I ask at which share of N replaced by C the lattice parameter c of Ti3NbN4 (Cmmm) reaches 3.0069 Å, within 0.0004 Å, and answer this with PET-OMAD-S calculations in UPET 0.3.1. For this question I was limited to 0, 6.25, 12.5 and 25 %.

I start at 12.5 % and obtain 3.0055 Å. This is too low, and a single run does not show which direction to take, so I run a second calculation at 0 %. It gives 2.9977 Å. The change moved away from the target. I therefore try 25 %, on the opposite side, and obtain 3.0067 Å. This matches the target of 3.0069 Å within the tolerance, so I stopped the search after three runs.

All calculations described above appear in the following table, in the order they were made.

```
share replaced (%),c (Å)
12.5,3.0055
0,2.9977
25,3.0067
```